Matching a prescribed density within a set of crystals of space group I4/mmm that contain oxygen

One at a time, 8 crystals of space group I4/mmm that contain oxygen are calculated with LDA in VASP until one gives a density of 8.47 g/cm³ within 0.20 g/cm³.

The table below lists the known mean atomic mass of every candidate.

\begin{tabular}{lr}
\hline
candidate & mean atomic mass (u) \\
\hline
Ba4Cr2WMoO12 & 56 \\
Sr2LiLaTi4O12 & 35 \\
Ca4P2O & 34 \\
Bi2TeO2 & 116 \\
Bi2SO2 & 96 \\
Bi2SeO2 & 106 \\
Ba2IrO4 & 76 \\
InO & 65 \\
\hline
\end{tabular}

Within crystals of space group I4/mmm that contain oxygen, previous results link a higher mean atomic mass mostly to a higher density. The next candidate is chosen with this in mind.

The first candidate, InO, gives a density of 6.16 g/cm³.

Since the value is too low, Bi2SO2 is tried next, having a higher mean atomic mass of 96 u. It yields 9.43 g/cm³.

A lower mean atomic mass is needed, and Ba2IrO4 (76 u) is calculated next, returning 8.60 g/cm³.

The result matches the target of 8.47 g/cm³, so this crystal is the one sought.